### Controlling the band gap of GaP (zinc blende) with the thickness of a film with (110) faces

Using GPAW with rSCAN, we search for the thickness of a film with (110) faces at which the band gap of GaP (zinc blende) equals 1.50 eV to within 0.04 eV. The crystal structures were not relaxed with the same method. That step had already been done with PBEsol. The settings open to us are limited to 3.9, 7.7, 11.6 and 15.4 Å, so only these can be considered.

A first run at 3.9 Å gives a value of 2.13 eV. Too high at the first, end-of-range setting. That leaves settings on one side only. The next, 7.7 Å, gives 1.48 eV. This is within the tolerance, so the search ends here.